The question was which of 10 crystals that contain selenium came to a minimum direct gap of 2.53 eV, within 0.10 eV. Candidates were calculated one after the other with HSE06 in VASP 6.6.1. Geometry: relaxed with PBEsol prior to the calculations recorded here.

The table gives the known mean atomic mass of every candidate.

| candidate | structure | mean atomic mass (u) |
|---|---|---|
| BaZrSeO2 | P4/mmm | 67.90 |
| BaTiSe3 | P3m1 | 84.42 |
| Mg5SeS4 | I-4m2 | 32.87 |
| Rb4TiSe4 | P-43m | 78.40 |
| Be4CdSe5 | I-4m2 | 54.33 |
| ZnHgSeS | Pmm2 | 94.25 |
| ZnPbTeSe | R3m | 119.79 |
| TiSn3Se2S6 | C2 | 62.86 |
| HgSe | P3_221 | 139.78 |
| CaZrSeO2 | P4/mmm | 48.45 |

For crystals that contain selenium, earlier results showed mean atomic mass and minimum direct gap moving in opposite directions: where the mean atomic mass was higher, the minimum direct gap was mostly smaller. The candidates were chosen accordingly.

1. The search began with CaZrSeO2. Result: 3.62 eV.
2. To bring the value down toward the target, a higher mean atomic mass was tried: Rb4TiSe4, at 78.40 u, which gave 3.28 eV.
3. Too high, so a crystal with a higher mean atomic mass was taken next: ZnHgSeS (mean atomic mass 94.25 u). It gave 1.15 eV.
4. From a straight line through the last two points, the target lay at a mean atomic mass of about 83.98 u. BaTiSe3, at 84.42 u, was the closest match left, and it gave 1.36 eV.

Stopped the search after four runs. The results and the search rule placed the mean atomic mass of the wanted crystal between 78.40 u and 84.42 u. No remaining candidate had a mean atomic mass in that range. The closest was Rb4TiSe4, with 3.28 eV.